Target: Debye temperature of 164.4 K (tolerance 3.0 K). Candidates: 10 crystals that contain mercury. Method: PBE, SIESTA 5.4.2, one candidate per run.

Mean atomic mass of the candidates, known in advance:

```
candidate          mean atomic mass (u)
LuHg (CsCl type)                 187.78
MgHgNF (P3m1)                     64.47
HgS (zinc blende)                116.33
HgCdSe2 (R3m)                    117.74
HgZnTe2 (P-4m2)                  130.29
CdHg4Te5 (I-4m2)                 155.28
Cd3HgS4 (P-43m)                   83.26
ZnHgSe2 (P3m1)                   105.98
Li2MgHg (P4/mmm)                  59.69
LaHg (CsCl type)                 169.75
```

Earlier results for crystals that contain mercury show that those with a higher mean atomic mass mostly have a lower Debye temperature. This guides the choice of candidates.

The search starts with Cd3HgS4, which gives 202.1 K. The value is too high. HgZnTe2, whose mean atomic mass is higher at 130.29 u, is calculated next and gives 185.0 K. Fitting a straight line to the last two points gives a mean atomic mass of about 186.95 u. LuHg, at 187.78 u, is the nearest match left. It yields 165.9 K. The crystal sought has been found, after three runs.